For Ga3AlN4 (P3m1), the question is what biaxial strain in the (0001) plane gives a density of 5.25 g/cm³, within 0.01 g/cm³. Runs at different settings were calculated in UPET with PET-OMat-S. No settings other than -0.5, 0, +0.5 and +1 % can be used in the calculations.

The value at 0 %, the first setting tried, is 5.29 g/cm³. At this stage the value is too high. Since stretching a crystal usually lowers its density, the search moved to +1 %, and the calculation there gave 5.21 g/cm³.

A straight line through the last two runs reaches the target at about +0.50 %. The nearest setting available is +0.5 %, which gives 5.25 g/cm³. This is within the tolerance of the target, so the search ends here.